Reaching a target mean nearest-neighbour distance in VWSi4 (C2/m) by adjusting the strain along [010] under uniaxial stress

We want to find the strain along [010] under uniaxial stress at which VWSi4 (C2/m) has a mean nearest-neighbour distance of 2.5617 Å, give or take 0.0006 Å. To find it, we run SevenNet-0 calculations in SevenNet. The available settings are limited to 0, +1, +2 and +3 %.

The first calculation is done at +2 %. It comes out at 2.5658 Å. Too high so far. To see which way the value moves, we make a second run at +1 %, which gives 2.5699 Å.

A linear estimate from the last two runs points to about +3.0 %. The nearest setting we can use is +3 %, and it gives 2.5613 Å. This lies within the tolerance around the target of 2.5617 Å, and the search stops after three runs.